The task was to identify which of 13 crystals of space group C2 has a maximum zone-centre phonon frequency without LO shift of 359.3 cm⁻¹ within 30.0 cm⁻¹. The maximum zone-centre phonon frequency without LO shift was computed successively for individual candidates with SevenNet-l3i5 in SevenNet.

The following table gives the mean nearest-neighbour distance of the candidates, taken from earlier calculations.

```
candidate     mean nearest-neighbour distance (Å)
AlInHgTe2Se2                                2.584
LuScSi2O7                                   1.736
Cu2As2O7                                    1.754
TiTaSi3Ge                                   2.581
ZrSi5Ge6                                    2.430
MgHfTa2O8                                   1.953
Y2TaNbO8                                    1.978
YScSi2O7                                    1.742
GeSe4C                                      2.090
Sn4Se7S                                     2.545
LuYTa2O8                                    1.974
Sc2TaNbO8                                   1.952
Ga3In2P5                                    2.425
```

Earlier results establish a tendency within crystals of space group C2: those with a larger mean nearest-neighbour distance mostly have a lower maximum zone-centre phonon frequency without LO shift. The candidates were chosen with this in mind. The calculation for LuScSi2O7, taken first, gives 1065.1 cm⁻¹. With the value above the target, the search moved to AlInHgTe2Se2, a crystal with a larger mean nearest-neighbour distance (2.584 Å), which gives 328.3 cm⁻¹. Fitting a straight line to the last two points, the target corresponds to a mean nearest-neighbour distance near 2.548 Å. Sn4Se7S, at 2.545 Å, is the nearest candidate left and yields 309.4 cm⁻¹. Contrary to the rule of thumb, the result for Sn4Se7S moved away from the target, indicating that the mean nearest-neighbour distance is not the only factor. As the result falls short of the target, we turned to a crystal with a smaller mean nearest-neighbour distance, namely ZrSi5Ge6 (2.430 Å), which yields 361.2 cm⁻¹. As this value matches the target within the tolerance, the search ends with this crystal, after four runs in total.